I want to find which of the 11 crystals that contain oxygen reaches a volume per atom of 10.45 Å³, within 0.20 Å³. To answer this I calculate one candidate at a time with PET-OMat-S in UPET 0.3.1. For each candidate I already have the mean atomic mass:

\begin{tabular}{lr}
\hline
candidate & mean atomic mass (u) \\
\hline
NaLiTa3MnO8 (R3m) & 54 \\
Ta3RuO8 (Cmmm) & 64 \\
La2AlBO6 (P4/mmm) & 41 \\
HfSiO4 (P4/mmm) & 45 \\
TaNb3N4O4 (P1) & 48 \\
Sr2CdWO6 (I4/m) & 57 \\
LuNbO4 (P-4m2) & 55 \\
LaPb2BiO6 (R-3) & 86 \\
CO2 (Fd-3m) & 15 \\
In2NiSnO6 (P-6m2) & 50 \\
WMoO6 (Amm2) & 47 \\
\hline
\end{tabular}

I picked the candidate using earlier results for crystals that contain oxygen, where the volume per atom is mostly larger when the mean atomic mass is higher. Starting with NaLiTa3MnO8, I obtain a volume per atom of 12.52 Å³. Since the result is above the target, I picked a crystal with a lower mean atomic mass: La2AlBO6, at 41 u. It gives 10.34 Å³. That matches the target of 10.45 Å³, and the search ends after two runs.